Among 12 cadmium-doped crystals that contain silicon, one with a change in volume per atom of 0.9 %, within 0.1 %, is sought. Candidates are calculated one at a time with r2SCAN in the unnamed code. For each candidate, the distance to the site's neighbours from earlier calculations is as follows.

\begin{tabular}{lrrr}
\hline
candidate & crystal structure & defect & mean distance to neighbours (Å) \\
\hline
ZnGa2SiAs4 & I-42m & Cd-doped, cell of 40 atoms & 2.58 \\
Al7Si & P4/mmm & Cd-doped, cell of 64 atoms & 2.87 \\
TiSi & Pnma & Cd-doped, cell of 32 atoms & 2.69 \\
ZnAg2SiO4 & Pc & Cd-doped, cell of 32 atoms & 2.16 \\
ZnCu2SiSe4 & Pmn2\_1 & Cd-doped, cell of 32 atoms & 2.64 \\
ZnCu2SiS4 & Pmn2\_1 & Cd-doped, cell of 32 atoms & 2.52 \\
CaSi2 & R-3m & Cd-doped, cell of 24 atoms & 3.00 \\
SiO2 & rutile & Cd-doped, cell of 48 atoms & 2.04 \\
Cu2SiS3 & Cmc2\_1 & Cd-doped, cell of 36 atoms & 2.53 \\
MgZnSiGeO6 & R3 & Cd-doped, cell of 40 atoms & 2.24 \\
WSi2 & I4/mmm & Cd-doped, cell of 27 atoms & 2.69 \\
Li2SiO3 & Cmc2\_1 & Cd-doped, cell of 36 atoms & 2.36 \\
\hline
\end{tabular}

Earlier results for cadmium-doped crystals that contain silicon show that a larger distance to the site's neighbours mostly goes with a smaller change in volume per atom. This guides the choice among the candidates. Starting with Cd-doped Cu2SiS3 gives 2.5 %. Too high, hence a larger distance to the site's neighbours. Cd-doped Al7Si, at 2.87 Å, gives 0.9 %. The value falls inside the tolerance, so the search stops with this crystal.